We search 12 crystals of two elements for a crystal with a density of 6.52 g/cm³, accepting deviations up to 0.60 g/cm³. Each candidate is calculated separately with PBE in the unnamed plane-wave code.

For every candidate the mean atomic mass is known in advance, and it is given in the table below.

<table>
<tr><th>candidate</th><th>structure</th><th>mean atomic mass (u)</th></tr>
<tr><td>Sn2P3</td><td>P-3m1</td><td>66.1</td></tr>
<tr><td>CoW3</td><td>Cu3Au type</td><td>152.6</td></tr>
<tr><td>Y2Fe</td><td>P6/mmm</td><td>77.9</td></tr>
<tr><td>Si2B3</td><td>Cmmm</td><td>17.7</td></tr>
<tr><td>Ba3Sn</td><td>Cu3Au type</td><td>132.7</td></tr>
<tr><td>Au2Os</td><td>P6/mmm</td><td>194.7</td></tr>
<tr><td>AuPb5</td><td>P4/mmm</td><td>205.5</td></tr>
<tr><td>Na3Mo</td><td>Im-3m</td><td>41.2</td></tr>
<tr><td>Zr3H</td><td>Im-3m</td><td>68.7</td></tr>
<tr><td>Ga2Se</td><td>antifluorite</td><td>72.8</td></tr>
<tr><td>ZnO</td><td>I4_1md</td><td>40.7</td></tr>
<tr><td>In2O</td><td>P-3m1</td><td>81.9</td></tr>
</table>

For crystals of two elements, earlier results indicate that a higher mean atomic mass mostly comes with a higher density, so the next candidate is picked accordingly.

The first candidate is Sn2P3, for which the density comes out as 4.42 g/cm³.

Because the last result is too low, we move to In2O, whose mean atomic mass of 81.9 u is higher. The calculation yields 6.29 g/cm³.

The crystal therefore matches the target within the tolerance and is the one the search was looking for.